Using revPBE in GPAW, I searched for the strain along [0001] under uniaxial stress that brings the Fermi velocity of ZrMoN2 (P-6m2) to 2.390 ×10⁵ m/s, within 0.010 ×10⁵ m/s. The available settings are -1.2, 0, +1.2 and +2.4 %. No runs are possible between or beyond these values.

I began with a run at 0 % and got 2.469 ×10⁵ m/s. The result lies above the target, but one run says nothing about the direction, so I added a run at +2.4 %. That gave 2.339 ×10⁵ m/s.

A straight line through the last two runs reaches the target at about +1.5 %. The nearest setting available is +1.2 %, and it gave 2.391 ×10⁵ m/s. Since this lies within the tolerance, no further runs were needed. The search took three runs in total.